# Tuning the Debye temperature of SiGe (zinc blende) by share of Ge replaced by C

For SiGe (zinc blende), the question was at which share of Ge replaced by C its Debye temperature would equal 789 K, to within 30 K. Runs with PBE in Quantum ESPRESSO 7.5 were made to answer it. Runs could be performed only at 0, 25, 75 and 100 %.

At 100 %, the first run gave 1147 K.

Since the first run was at the limit of the range and gave too high a value, every remaining candidate lay on one side of it. The following run used 75 % and returned 776 K.

That value was close enough to 789 K, and no further runs were made. In total the search took two runs.